## Finding the biaxial strain in the (0001) plane that gives AlIn5As6 (P3m1) a chosen mean nearest-neighbour distance

This section finds the biaxial strain in the (0001) plane at which AlIn5As6 (P3m1) has a mean nearest-neighbour distance of 2.551 Å, within 0.001 Å. The runs use PET-MAD-S 1.6+D3(BJ) in UPET. The available runs are limited to -2.25, -1.5, -0.75 and 0 %.

The first setting is -1.5 %. It gives 2.560 Å.

So far the value is too high. It is known that stretching a crystal usually moves its atoms apart. The search therefore moves to -2.25 %, which gives 2.552 Å. The result is close enough to the target. The search took two runs.